This example shows how to search for the share of Ga replaced by Al that brings the transverse speed of sound of GaP (zinc blende) to 3.893 km/s, within 0.050 km/s. Each run is a PET-MAD-S 1.6 calculation in UPET. Only the following settings are available for the runs: 0, 25, 50, 75 and 100 %.

The first run, at 100 %, gives 4.507 km/s. Our first run sat at one end of the range of settings, and the value it gave was too high. The only way forward is towards the other end, so we try 75 % next and obtain 4.146 km/s. Fitting a straight line to the last two runs puts the target at about 57 %. Running at the nearest available setting, 50 %, we obtain 3.859 km/s. That falls within the tolerance, and the search is complete.